## Finding the pressure that sets the volume per atom of BaSrTi2O6 (P4/mmm)

We wish to know the pressure at which the volume per atom of BaSrTi2O6 (P4/mmm) comes to 12.381 Å³, give or take 0.040 Å³. Calculations with PBE, carried out in Quantum ESPRESSO 7.5, will settle the question. The settings at which a run can be made are 0, 3, 6 and 12 GPa, and none besides.

The first run, at 0 GPa, gives 12.577 Å³. Our value is too high at this stage. Since pressure lowers the volume per atom, the next setting to try is 3 GPa, and it gives 12.361 Å³.

That result is close enough to the target of 12.381 Å³, and the search ends after two runs. If we interpolate between the calculated points, exactly 12.381 Å³ corresponds to about 2.72 GPa.